We have 9 crystals that contain ruthenium and want one with a density of states near the Fermi level of 0.97 states/eV per atom, give or take 0.02 states/eV per atom. The density of states near the Fermi level is calculated with PBE, using CP2K, for one crystal at a time. The following table gives the mean nearest-neighbour distance for each candidate, as obtained in earlier calculations.

```
candidate          mean nearest-neighbour distance (Å)
CoNiRuSi6 (I4mm)                                2.3459
RuO2 (rutile)                                   1.9620
AlRu2Mo (Heusler)                               2.6470
Ru2W (P-3m1)                                    2.6178
NiRuSi4 (P4/mmm)                                2.3779
CoNiRuGe6 (P3m1)                                2.4804
NbAl2Ru (I-4m2)                                 2.7776
PtRu3Si3Ge (Pm)                                 2.4542
NbRu (R-3m)                                     2.7876
```

We can use what is known about crystals that contain ruthenium. In earlier results, those with a larger mean nearest-neighbour distance mostly had a higher density of states near the Fermi level, and we choose the next candidate accordingly.

1. We begin with RuO2, which gives 0.59 states/eV per atom.
2. We fell short, so next comes CoNiRuSi6, whose mean nearest-neighbour distance of 2.3459 Å is larger. Its result is 0.40 states/eV per atom.
3. The result for CoNiRuSi6 moved away from the target, against the rule of thumb. So mean nearest-neighbour distance is not all that counts, and we carry on with the search. To bring the result up, we pick a crystal with a larger mean nearest-neighbour distance, namely NbRu at 2.7876 Å. The calculation gives 1.30 states/eV per atom.
4. The linear estimate gives a mean nearest-neighbour distance of about 2.6256 Å. The nearest candidate left is Ru2W, whose mean nearest-neighbour distance is 2.6178 Å, and its result is 0.96 states/eV per atom.

That is within the tolerance, so this crystal is the one we wanted.